Target: a strain normal to the plane of -1.08 % for YCrO4 (I4_1/a), within 0.20 %. Parameter: biaxial strain in the (001) plane. Method: PET-OMat-S in UPET 0.3.1. Settings other than -2, -1, +1 and +2 % cannot be run.

Run 1 at -2 % gives 1.89 %. Given that the present value is too high and that a crystal that is stretched in a plane usually gets thinner across it, the appropriate next setting is -1 %. It gives 0.91 %. A linear estimate from the last two points puts the target near +1.0 %. The run at +1 %, the closest available setting, gives -0.95 %. This meets the target of -1.08 % within the tolerance, and the search stops here.

The table below gives the complete sequence of runs.

```
strain (%)  normal strain (%)
-2                       1.89
-1                       0.91
1                       -0.95
```